A target elastic constant C11 among crystals that contain yttrium

The search covers 14 crystals that contain yttrium. The target is an elastic constant C11 of 320.4 GPa with a tolerance of 10.0 GPa, and each candidate is calculated singly with PET-OMat-S in UPET.

For each candidate, earlier calculations provide the volume per atom. They are summarised below.

```
candidate   structure  volume per atom (Å³)
Y3Sc2Al2N7        R3m                 11.99
Na3YZnSe4       P-43m                 28.52
Y2MoGeS8        I-4m2                 25.29
YScN2        I4_1/amd                 13.18
YScSn          I4/mmm                 26.69
YSc3In4N8        P3m1                 15.71
YPd4B          P6/mmm                 16.19
YMgCdAu         F-43m                 21.81
Y2CdPdSn4      P4/mmm                 23.78
YIn2Ru3        P6/mmm                 19.52
NaYBr2Cl2         R3m                 28.70
YTlSe2           R-3m                 29.51
Na3CaYTe4       P-43m                 38.89
Y3Si2I          P-3m1                 27.67
```

For crystals that contain yttrium, the elastic constant C11 has mostly decreased as the volume per atom increased in earlier results. The choice of the next candidate follows this pattern.

Na3YZnSe4 is calculated first. The result is 40.6 GPa. Since the result is too low, a candidate with a smaller volume per atom is chosen. Y3Sc2Al2N7 has a volume per atom of 11.99 Å³ and gives 323.2 GPa. This is the crystal that was looked for. No further candidate needs to be examined.